# KLaZr2O6 (Pmm2): setting the minimum direct gap by pressure

Calculations with PBE, run in CP2K 2026.2, are used to find the pressure at which KLaZr2O6 (Pmm2) has a minimum direct gap of 3.37 eV to within 0.01 eV. Only the following settings can be calculated: 0, 2, 4, 6 and 8 GPa.

At 0 GPa, the first result is 3.55 eV. An extreme setting was tried first and gave too high a value. The remaining options all lie on one side, so 2 GPa comes next: 3.50 eV. A straight line through the last two runs reaches the target at about 7.2 GPa. The nearest available setting is 8 GPa, which gives 3.37 eV. This is within the tolerance, so the search ends.